The aim is to find the biaxial strain in the (0001) plane at which ZrHfS4 (P-3m1) has a volume per atom of 21.3 Å³ (tolerance 0.1 Å³). Calculations were run with LDA in SIESTA. The available settings are limited to -1.6, -0.8, 0, +0.8 and +1.6 %.

Run 1 is at 0 % and gives 20.8 Å³.

It is known that stretching a crystal usually gives it more volume. As the value at this point was too low, +1.6 % was chosen next and returned 21.3 Å³.

The result falls within the tolerance, which completes the search.